The question addressed here is at which biaxial strain in the (0001) plane the density of TiAl (WC type) equals 3.655 g/cm³ to within 0.010 g/cm³. Calculations with PBE in VASP 6.6.1 are used to answer it. The available runs are restricted to the settings 0, +1, +2 and +3 %.

A first calculation at +2 % gives 3.628 g/cm³. It is known that stretching a crystal usually lowers its density. With the present value too low, the appropriate next setting is +1 %, and it gives 3.676 g/cm³. Neither +1 % nor +2 %, which are neighbours among the available settings, gives a result within the tolerance, although the target of 3.655 g/cm³ lies between them. The nearest is +1 % with 3.676 g/cm³. Interpolating linearly, the target would be reached at about +1.4 %.